# Finding the pressure that gives HgPSe2 (R-3m) a chosen Fermi velocity

The task: find the pressure at which the Fermi velocity of HgPSe2 (R-3m) comes to 6.915 ×10⁵ m/s, within 0.010 ×10⁵ m/s. The runs use PW91 in FLEUR. Each crystal structure was first relaxed with PBE, then used in these calculations. For this search, the available settings are 0, 0.5, 1 and 1.5 GPa. Values in between cannot be calculated.

We start at 0 GPa. The result is 6.685 ×10⁵ m/s. The first run used the setting at one end of the range. Its result was too low. Only settings on one side remain, so 1 GPa comes next. It gives 6.840 ×10⁵ m/s. By a straight line through the last two points, the target lies at about 1.48 GPa. The run at 1.5 GPa, the nearest setting, gives 6.908 ×10⁵ m/s. The result matches 6.915 ×10⁵ m/s within the tolerance. We stop here.